## Volume per atom across crystals that contain calcium: search for a target value

This search goes through 13 crystals that contain calcium, calculating the volume per atom of each in turn with PBE in Quantum ESPRESSO, until one reaches 29.63 Å³ within 0.80 Å³.

For guidance, the known mean atomic mass of each candidate appears in the following table.

```
candidate	structure	mean atomic mass (u)
Sr3CaPb12	Im-3m	174
Ca3In	Fm-3m	59
SrCaO4	I422	32
CaRu2Ge2	I4/mmm	77
Ca2TiSnO6	P4/mmm	34
Ca3SnSe	Pm-3m	64
Ca2PI	R-3m	60
CaHfO2F2	R3m	48
CaMnSi	P4/nmm	41
CaRuO3	I4/mcm	38
Ca3SbAs	Pm-3m	63
CaLi3	Cu3Au type	15
Ca2PbF6	P-3m1	45
```

Guiding the choice is a trend from earlier results for crystals that contain calcium: those with a higher mean atomic mass mostly have a larger volume per atom.

Starting with Ca2TiSnO6 gives 12.54 Å³.

With the value too low, Ca3SnSe is tried next for its higher mean atomic mass of 64 u. Result: 32.58 Å³.

Linear estimate: a mean atomic mass near 60 u. The closest remaining candidate is Ca2PI at 60 u, which yields 30.00 Å³.

With a result matching 29.63 Å³, this crystal is the one looked for. It took three runs.